Adjusting the biaxial strain in the (010) plane to obtain a chosen maximum atomic spin moment for Fe3Co2Ni2 (Cm)

At which biaxial strain in the (010) plane does the maximum atomic spin moment of Fe3Co2Ni2 (Cm) come to 2.61 μB, within 0.01 μB? This is determined here by calculations with PBEsol, carried out in VASP. Runs can be performed at 0, +1.5, +3 and +4.5 %, and at no settings in between.

A first calculation at 0 % returns 2.57 μB. The opening run sat at one end of the available settings, and the value it produced was too low. The remaining candidates all lie on one side, so +1.5 % comes next. Its result is 2.61 μB. That value is close enough to the target of 2.61 μB, and no further runs are needed.